Among 11 crystals that contain gallium, we look for a band gap of 1.058 eV, within 0.070 eV. One candidate at a time, PBEsol calculations in Quantum ESPRESSO 7.5 give the band gap. A relaxation with PBE provides the crystal structures for these calculations. The known mean atomic mass of every candidate appears in the following table.

```
candidate,mean atomic mass (u)
Ga2PN (P3m1),46.11
Ga2AsP (P-4m2),61.34
ScTaGa2Si2 (C2),70.25
ScAlGaInN4 (P1),39.06
Al5GaN6 (R3),24.06
Ga2BiN3 (P3m1),65.07
GaP (zinc blende),50.35
Al3Ga4Sb3As4 (R3m),73.20
AlGaIn2S6 (Cm),51.87
GaInAsN (R3m),68.37
Al2GaInN4 (Pm),36.82
```

The choice of candidates follows earlier results for crystals that contain gallium, in which those with a higher mean atomic mass mostly show a smaller band gap.

First comes Al3Ga4Sb3As4, with a result of 0.000 eV. Since the value is too low, we try Ga2AsP, which has a lower mean atomic mass (61.34 u). It gives 0.729 eV. A straight line through the last two results puts the target at a mean atomic mass of about 55.99 u. Of the crystals left, AlGaIn2S6 comes nearest, with 51.87 u. It gives 1.065 eV. The search therefore ends with this crystal as the one we are looking for.